# Finding a crystal with a given longitudinal speed of sound among crystals of four elements

Among 9 crystals of four elements, one with a longitudinal speed of sound of 6.8 km/s, within 0.1 km/s, was to be found. Candidates were calculated one at a time with SevenNet-l3i5 in SevenNet 0.13.0. Listed below is the mean nearest-neighbour distance of each candidate, taken from earlier calculations.

| candidate | mean nearest-neighbour distance (Å) |
|---|---|
| Cs4NbGaBr12 (R-3m) | 2.8188 |
| TiCd2SnO6 (R3) | 2.0462 |
| CsSrFe4As4 (C2/m) | 2.5260 |
| Hf2Nb2CrC5 (R3m) | 2.2216 |
| Mg2Cd2TeSe3 (Pmm2) | 2.6537 |
| CaSc2SnO6 (R-3) | 2.0988 |
| Lu2YAlN4 (R3m) | 2.3013 |
| VAl6GaO12 (R3) | 1.8856 |
| Ba2SnPbO6 (P4/mmm) | 2.2816 |

Among crystals of four elements, earlier results indicate that the longitudinal speed of sound is mostly lower where the mean nearest-neighbour distance is larger. This served as a guide in the search. For Ba2SnPbO6, the first candidate, the longitudinal speed of sound came out as 5.3 km/s. Too low a result was obtained, and the next candidate, CaSc2SnO6, was picked for its smaller mean nearest-neighbour distance of 2.0988 Å. Its result is 7.0 km/s. Too high a result was obtained, and the next candidate, Hf2Nb2CrC5, was picked for its larger mean nearest-neighbour distance of 2.2216 Å. Its result is 6.9 km/s. With this value the target of 6.8 km/s is reached within the tolerance, and this crystal was taken as the answer after three runs.